# Pressure required for a target band gap of Te2C (Pbcn)

Target: a band gap of 1.00 eV for Te2C (Pbcn), within 0.05 eV, set by pressure. Runs use rSCAN in VASP. All calculations use structures relaxed earlier with r2SCAN+D3(BJ). The choice of setting is restricted to 0, 0.5, 1 and 2 GPa.

At 0.5 GPa, the first result is 0.76 eV.

Since the result is too low and the direction is not yet known, a second run at 0 GPa follows, giving 0.97 eV.

The target 1.00 eV is met within the tolerance, which ends the search after two runs.